### Finding a crystal with a given effective electron mass among crystals that contain zirconium

This search asks which of 11 crystals that contain zirconium reaches an effective electron mass of 0.315 mₑ, within 0.030 mₑ. We use PBE in CP2K and calculate one candidate at a time. Before these calculations, the structures had been relaxed with another method, PBEsol. We begin with what earlier calculations tell us: the band gap of every candidate, shown in the table below.

```
candidate             band gap (eV)
La2Zr2O7 (Fd-3m)                4.0
BaZrAl2O6 (P2_1/m)              2.3
Zr2HfGeO8 (P-4m2)               1.1
Ba3Zr2S7 (I4/mmm)               0.4
BaSrZrPbO6 (Pmmm)               1.7
Zr2HfSn3O9 (Cmmm)               1.8
ZrHf3S8 (Pmm2)                  0.7
ZrTiGePbO6 (Pmm2)               1.8
Ba3ZrTi2O9 (P4mm)               1.8
CaZr2PbO6 (P4mm)                2.9
Ba4ZrTi2SnO12 (Pmm2)            2.7
```

To choose among the candidates, we relied on a trend seen in earlier results for crystals that contain zirconium: a larger band gap mostly goes with a larger effective electron mass. Our first choice is Zr2HfSn3O9, with a calculated effective electron mass of 0.349 mₑ. We need to bring the value down, so the next crystal should have a smaller band gap. We pick BaSrZrPbO6 (1.7 eV) and get 0.295 mₑ. So this is the crystal that was sought, and the search ends at this point.